Target: an effective electron mass of 0.790 mₑ, within 0.030 mₑ, among 10 crystals of four elements. Each candidate is calculated in turn using LDA in Quantum ESPRESSO. Each structure had first been relaxed with PBE+D3(BJ). Earlier calculations give the following band gap for each candidate.

```
candidate   structure  band gap (eV)
Sb2SeSI2       Pmc2_1          1.198
Cs2CaH2Cl2     P4/mmm          3.441
W2Mo2TeSe7       P3m1          0.485
Al4Te2SeS        P31m          0.739
Al4TeSe2S         R3m          0.622
ZrTi3N4Cl4       Cmm2          0.746
K2CaH2Cl2      P4/mmm          3.160
RbBH8O7           P-1          3.753
Na2CuBr2Cl       P3m1          1.409
Ga4TeSe2S         R3m          0.362
```

Among crystals of four elements, a larger band gap has mostly gone with a larger effective electron mass in earlier results. The choice follows this.

1. Candidate one is ZrTi3N4Cl4: 0.393 mₑ.
2. The last result is too low, so a crystal with a larger band gap comes next: Na2CuBr2Cl, at 1.409 eV. It gives 0.291 mₑ.
3. The rule of thumb fails for Na2CuBr2Cl, whose result lies further from the target. The band gap is not the only factor. The search goes on. As the value is below the target, K2CaH2Cl2 is chosen next for its larger band gap of 3.160 eV. It yields 0.801 mₑ.

This crystal is the one sought, and the search ends.